## NbP (I4_1md): determination of the biaxial strain in the (100) plane that yields a specified mean nearest-neighbour distance

This section determines the biaxial strain in the (100) plane required for NbP (I4_1md) to reach a mean nearest-neighbour distance of 2.510 Å within 0.001 Å. All runs were performed in Quantum ESPRESSO 7.5 at the PBEsol level. Only the settings -2.4, -1.6, -0.8 and 0 % can be used for the runs.

Starting at 0 % gave 2.518 Å. It is known that stretching a crystal usually moves its atoms apart. Because the current value is too high, -1.6 % was chosen next, and it yielded 2.502 Å. A straight line through the last two runs reaches the target at about -0.80 %. The nearest available setting, -0.8 %, gave 2.510 Å. The required value of 2.510 Å is reproduced within the tolerance. No further settings were tried.

The following table collects every run described in this section, ordered as they were made.

```
strain (%)	mean nearest-neighbour distance (Å)
0	2.518
-1.6	2.502
-0.8	2.510
```